This part of the work searches over biaxial strain in the (0001) plane for Sb2Te2Se (R-3m) until its density matches 6.57 g/cm³ to within 0.01 g/cm³, using LDA calculations in CP2K. Only -2, -1, 0, +1 and +2 % are open to us as settings for the runs.

At 0 %, the starting point, the result is 6.51 g/cm³. So far the result is too low. Since stretching a crystal usually lowers its density, we moved to -1 % next, and that gave 6.57 g/cm³. This meets the target of 6.57 g/cm³ within the tolerance, and the search is finished.